Which of the films with (10-10) faces that contain sulfur has the ionisation energy we want

Among 12 films with (10-10) faces that contain sulfur, is there one whose ionisation energy comes to 4.90 eV, within 0.07 eV? The ionisation energy of each candidate is worked out in turn, using PBE in GPAW 26.7.0.

The table that follows sets out the band gap for each candidate, taken from earlier calculations.

| candidate | crystal structure | film | band gap (eV) |
|---|---|---|---|
| AlInS3(10-10) | R-3 | 7.3 Å | 1.463 |
| Mg3Te2S(10-10) | – | 12 Å, S at the surface | 2.317 |
| Hg2SeS(10-10) | P6_3mc | 11.3 Å | 0.289 |
| NaNbS2(10-10) | P6_3/mmc | 5.9 Å | 0.209 |
| Sn2PbS3(10-10) | P-3m1 | 7.2 Å | 0.555 |
| Ge2TeS(10-10) | – | 7 Å, S at the surface | 0.161 |
| Cd6TeSe2S3(10-10) | P31m | 19.5 Å | 0.989 |
| Zn3Te2S(10-10) | – | 11 Å, S at the surface | 1.251 |
| ScInS3(10-10) | P6_3/mmc | 3.6 Å | 0.732 |
| PbSnS2(10-10) | R-3m | 6.0 Å | 0.496 |
| CdS(10-10) | wurtzite | 7.3 Å | 1.602 |
| Zn3Cd3TeSe3S2(10-10) | P31m | 18.9 Å | 1.286 |

The choice is guided by what earlier results show for films with (10-10) faces that contain sulfur: those with a larger band gap mostly also have a higher ionisation energy.

1. For AlInS3(10-10), the first crystal calculated, the ionisation energy is 6.38 eV.
2. Since the value is above the target, a crystal with a smaller band gap comes next. Ge2TeS(10-10), whose band gap is 0.161 eV, yields 4.88 eV.

This is the crystal being sought, so the search ends here.